# Which value of the biaxial strain in the (100) plane brings CaMgF4 (P4/mmm) to the wanted band gap

The question was what biaxial strain in the (100) plane brings the band gap of CaMgF4 (P4/mmm) to 5.888 eV, give or take 0.020 eV. I searched for the answer with PBE in CP2K 2026.2. The settings available to me are -2, -1, 0, +1 and +2 %, and nothing in between.

The first calculation was at 0 %. It came out at 6.021 eV. The value was above the target. Since a single run doesn't show the direction, I made a second one at +2 %, which gave 5.849 eV.

The target lies between the results at 0 % and +2 %, so I tried +1 %, which is between them. It gave 5.935 eV. I could not find a setting within the tolerance. The target, 5.888 eV, lies between what I got for +1 % and for +2 %, which are next to each other in the list. +2 % is closer, with 5.849 eV, and linear interpolation suggests the target would be reached near +1.5 %.